Among films that contain germanium: a crystal with a specified work function

Among 13 films that contain germanium, the task is to find a crystal whose work function is 4.670 eV to within 0.060 eV. The work function is calculated with PBE, in GPAW 26.7.0, candidate by candidate. The mean nearest-neighbour distance of each candidate, from earlier calculations, is listed below.

| candidate | crystal structure | film | mean nearest-neighbour distance (Å) |
|---|---|---|---|
| NiSiGe(110) | half-Heusler | 4.0 Å | 2.342 |
| MoGe2(110) | I4/mmm | 11.8 Å | 2.619 |
| ScAuGe(11-20) | P6_3mc | 4.4 Å | 2.715 |
| FeGe(10-10) | P6/mmm | 14.3 Å | 2.449 |
| ScGe(010) | Cmcm | 15.2 Å | 2.732 |
| Ru2SiGe(100) | P2_1 | 9.6 Å | 2.453 |
| SiGe2C(11-20) | P3m1 | 5.4 Å | 2.083 |
| GeSnC2(11-20) | R3m | 3.4 Å | 1.757 |
| YGe(001) | Cmcm | 11.9 Å | 2.800 |
| SiGeC(11-20) | P3m1 | 8.3 Å | 1.939 |
| NiPtSiGe(010) | Pmc2_1 | 12.0 Å | 2.364 |
| Ni2SiGe(010) | Pmc2_1 | 5.7 Å | 2.284 |
| CoNiSiGe(010) | Pmn2_1 | 16.0 Å | 2.318 |

Earlier results for films that contain germanium show that those with a larger mean nearest-neighbour distance mostly have a smaller work function, which guides the choice.

Starting with ScAuGe(11-20), the calculated work function is 4.291 eV.

As the value is below the target, Ru2SiGe(100) is chosen next for its smaller mean nearest-neighbour distance of 2.453 Å. It yields 4.576 eV.

A linear estimate from the last two results places the target near a mean nearest-neighbour distance of 2.367 Å. The closest remaining candidate is NiPtSiGe(010), at 2.364 Å, which gives 4.663 eV.

Close enough to 4.670 eV, so this crystal is the one looked for.